Using SevenNet-l3i5 in SevenNet 0.13.0, we search for the pressure at which the volume per atom of YZrPt4 (F-43m) equals 17.6 Å³ to within 0.1 Å³. Here the choice is limited: a run can be performed at 0, 5, 10 and 15 GPa, and at no other setting.

At 0 GPa, the first calculation gives a value of 18.4 Å³. So far the result is too high. Physics tells us that pressure lowers the volume per atom, and following that hint we move to 5 GPa, where the value comes out at 18.0 Å³. A linear estimate from the last two runs places the target near 10.0 GPa. The nearest setting we can use is 10 GPa, and there the calculation gives 17.6 Å³. That falls within the tolerance, so no further runs are needed, and the search is complete after three runs.